A crystal with a chosen ionisation energy among films that contain sulfur

Which of these 14 films that contain sulfur comes to an ionisation energy of 5.95 eV, within 0.05 eV? Each is calculated in turn with PBE+D3(BJ) using CP2K. All structures were taken after a relaxation with PBEsol. The table lists the band gap of every candidate, taken from earlier calculations.

```
candidate        crystal structure    film  band gap (eV)
AgBi2S3Br(010)              P2_1/m  10.0 Å            1.1
Hg2SeS(11-20)                 P3m1   6.4 Å            1.3
LiGaS2(100)                 Pna2_1   6.5 Å            2.5
CdPbS2(10-10)                 R-3m   3.5 Å            0.6
Zn3TeSeS(11-20)               P3m1   8.1 Å            2.0
In2S3(0001)                   R-3c  11.7 Å            0.9
Zn2SeS(010)                 Pmc2_1  13.4 Å            1.8
ZnSiCS(11-20)                  R3m   8.2 Å            0.8
MgS(110)                 rock salt  11.0 Å            1.6
AlGaS3(010)                     Cm   3.6 Å            1.4
GaCu2BS4(100)                  I-4   7.6 Å            1.2
CuSbS2(100)                   Pnma  15.0 Å            0.2
CdZnS2(11-20)                  R3m   5.9 Å            2.1
AgGaS2(110)                  I-42d  10.0 Å            1.7
```

The choice of candidate follows a pattern seen earlier for films that contain sulfur. Where the band gap is larger, the ionisation energy is mostly higher as well. We begin with CuSbS2(100). Its ionisation energy comes out as 5.02 eV. The result is below the target. We turn to GaCu2BS4(100), whose band gap is larger at 1.2 eV, and obtain 5.34 eV. Since the value falls short of the target, AgGaS2(110) follows, with a larger band gap of 1.7 eV. It yields 5.97 eV. With a value this close to the target of 5.95 eV, this crystal is the answer, found after three runs.